Search for the biaxial strain in the (010) plane at which Si3SnO8 (Immm) reaches a given minimum direct gap

Task: find the biaxial strain in the (010) plane at which the minimum direct gap of Si3SnO8 (Immm) reaches 2.884 eV, within 0.070 eV. Each run calculates the minimum direct gap with PBEsol in Quantum ESPRESSO 7.5. Each run must use one of the following settings: -3, -1.5, 0, +1.5 and +3 %.

Starting at 0 %, the result is 3.569 eV. This is too high, and one run does not show which way to go, so a second run is made at -3 %. It gives 4.264 eV. The last two runs give a linear estimate of about +3.0 %, so the next run is at +3 %, the nearest available setting. It gives 2.836 eV. The tolerance is met, which completes the search after three runs.